One candidate at a time, calculations with PBEsol in Quantum ESPRESSO determine the formation energy until one of 10 crystals that contain barium gives -1.604 eV/atom within 0.070 eV/atom. The following table gives the volume per atom of each candidate from earlier calculations.

\begin{tabular}{lr}
\hline
candidate & volume per atom (Å³) \\
\hline
Ba4HfTi2SnO12 (I4/mmm) & 13.34 \\
BaSr (Cmmm) & 54.45 \\
Ba2LaTaO6 (R-3) & 15.85 \\
BaSn2PbO6 (Pmm2) & 13.92 \\
BaTaS3 (P6\_3/mmc) & 22.52 \\
BaCaTi2O6 (Pmm2) & 12.22 \\
BaSe2 (C2/c) & 32.02 \\
Ba2In2O5 (Ima2) & 16.86 \\
Ba2In2HgO6 (R-3m) & 18.95 \\
Ba2SrNb3O9 (P-3m1) & 13.37 \\
\hline
\end{tabular}

Earlier results for crystals that contain barium show that those with a larger volume per atom mostly have a higher formation energy. This guides the choice of candidates.

A calculation for Ba2In2O5, the first candidate, gives a formation energy of -2.105 eV/atom. Since the value lies below the target, the search picks BaTaS3, whose volume per atom of 22.52 Å³ is larger. It gives -1.573 eV/atom. After two runs, BaTaS3 reaches the target with a value of -1.573 eV/atom.